### Screening crystals of space group Pmm2 for a given band gap

Target: a band gap of 2.67 eV, within 0.09 eV. Candidates: 11 crystals of space group Pmm2. Method: PBEsol in the unnamed code, one candidate per run. Known values of the mean nearest-neighbour distance, from previous calculations, for all candidates:

| candidate | mean nearest-neighbour distance (Å) |
|---|---|
| CuAu3 | 2.7625 |
| InCuSeS | 2.3666 |
| YAlAsP | 2.5005 |
| AlCuAg2 | 2.7007 |
| Zn3CdSe4 | 2.4638 |
| Al5GaAs6 | 2.4555 |
| HfSnPb2O6 | 2.1281 |
| Zr2CdPbS6 | 2.4938 |
| Hf3TiO8 | 1.9920 |
| AlInAsP | 2.4501 |
| CoNi6Pt | 2.4515 |

The choice of the next candidate follows a trend from earlier results for crystals of space group Pmm2: where the mean nearest-neighbour distance is larger, the band gap is mostly smaller. The calculation for AlCuAg2 comes first and yields 0.00 eV. Since the value is below the target, the search moves to a smaller mean nearest-neighbour distance. HfSnPb2O6, at 2.1281 Å, yields 2.34 eV. A straight line through the two latest results gives a mean nearest-neighbour distance of about 2.0473 Å. Hf3TiO8 comes nearest with 1.9920 Å, and its result is 2.72 eV. This crystal is the one sought, and the search stops after three runs.